A search over films with (10-10) faces that contain sulfur for a given minimum direct gap

The task is to find, among 9 films with (10-10) faces that contain sulfur, a crystal with a minimum direct gap of 1.50 eV, within 0.06 eV. Candidates are calculated one after another with r2SCAN in VASP 6.6.1.

For each candidate, the mean nearest-neighbour distance has already been calculated. These values are collected in the following table.

| candidate | crystal structure | film | mean nearest-neighbour distance (Å) |
|---|---|---|---|
| ZnPbSeS(10-10) | P6_3mc | 10.2 Å | 2.4897 |
| Mg3Se2S(10-10) | P-3m1 | 6.6 Å | 2.4338 |
| ZnS(10-10) | wurtzite | 13.1 Å | 2.2878 |
| Cd2SeS(10-10) | P6_3mc | 7.3 Å | 2.5055 |
| MgPb3S4(10-10) | R-3m | 3.5 Å | 2.5602 |
| MgS(10-10) | wurtzite | 10.5 Å | 2.3841 |
| CdPbSeS(10-10) | P6_3mc | 3.6 Å | 2.6096 |
| MgZn3Cd2S6(10-10) | P31m | 17.6 Å | 2.3570 |
| Zr2HfS6(10-10) | P-3m1 | 8.1 Å | 2.4432 |

Earlier results for films with (10-10) faces that contain sulfur show that those with a larger mean nearest-neighbour distance mostly have a smaller minimum direct gap. This guides the choice of the next candidate.

Starting with MgZn3Cd2S6(10-10), the minimum direct gap is found to be 2.64 eV. This is too high, so a crystal with a larger mean nearest-neighbour distance is chosen next: ZnPbSeS(10-10), with a mean nearest-neighbour distance of 2.4897 Å. It gives 1.60 eV. A linear estimate from the last two results suggests a mean nearest-neighbour distance of about 2.5025 Å. The closest remaining candidate is Cd2SeS(10-10), at 2.5055 Å, which yields 1.47 eV. This agrees with the target of 1.50 eV within the tolerance, which identifies the crystal sought after three runs.